Calculations with GFN1-xTB in tblite 0.8.0 are used to find at which pressure the mean nearest-neighbour distance of W2MoS9 (Cmmm) comes to 2.3293 Å, within 0.0008 Å. Only the settings 0, 0.5, 1 and 2 GPa can be used.

First run: 0 GPa, giving 2.3308 Å. The last result is too high, and pressure usually brings the atoms closer together. The next setting is 1 GPa. It yields 2.3232 Å. The results at 0 GPa and 1 GPa bracket the target. We run at 0.5 GPa and get 2.3270 Å. Between 0 GPa and 0.5 GPa there is no further setting to try. Their results enclose 2.3293 Å, yet neither is within the tolerance. The closer one is 0 GPa, at 2.3308 Å. A linear estimate places the target near 0.20 GPa.